Goal: find the strain along [11-20] under uniaxial stress at which Al3B4N7 (R3m) has a transverse strain of 0.09 %, within 0.02 %. We use PET-MAD-S 1.6 calculations in UPET 0.3.1. Values are available at -1, -0.5, +0.5 and +1 %. Other settings have no entries.

The search begins at −1 %, with a result of 0.22 %. So far the result is too high. We know that a crystal that is stretched in one direction usually shrinks across it. This points to −0.5 %, which gives 0.10 %. The target is met within the tolerance. The search ends after two runs.